The task is to locate the biaxial strain in the (11-20) plane for which the maximum zone-centre phonon frequency without LO shift of Zn2TeSe (P3m1) equals 221.0 cm⁻¹, with a tolerance of 0.5 cm⁻¹. All runs use PBE+D3 in SIESTA. Because the runs were restricted to -1.5, -1, -0.5 and 0 %, intermediate settings are not considered here.

The search begins at 0 %, where the result is 213.3 cm⁻¹. Because the opening run at the extreme end of the range already produced a value below the target, the search could move in one direction only. At -0.5 % the result was 215.1 cm⁻¹. Further along in the same direction, at -1 %, the calculation gives 220.8 cm⁻¹, as the previous step was too short. The result is close enough to the target value of 221.0 cm⁻¹, so the search ends after three runs.